Finding the share of N replaced by C that gives Zr3HfN4 (Cmmm) a target volume per atom

The volume per atom of Zr3HfN4 (Cmmm) depends on the share of N replaced by C, and the task is to find the setting at which it equals 12.722 Å³ within 0.040 Å³. All calculations use PBE in Quantum ESPRESSO. For this question, the available settings are 0, 25, 50, 75 and 100 %. Runs at any setting in between cannot be made.

The initial run is made at 0 % and gives 12.038 Å³.

With the first run at an extreme setting and its value too low, all remaining choices lay on one side. Of these, 50 % was taken next. Its result was 12.482 Å³.

A linear estimate from the last two points puts the target at roughly 77 %. The next run is therefore made at 75 %, the nearest available setting, and gives 12.723 Å³.

This is within the tolerance, and the search ends here after three runs.

Each of the runs mentioned above is listed in the table that follows, in the order of calculation.

```
share replaced (%),volume per atom (Å³)
0,12.038
50,12.482
75,12.723
```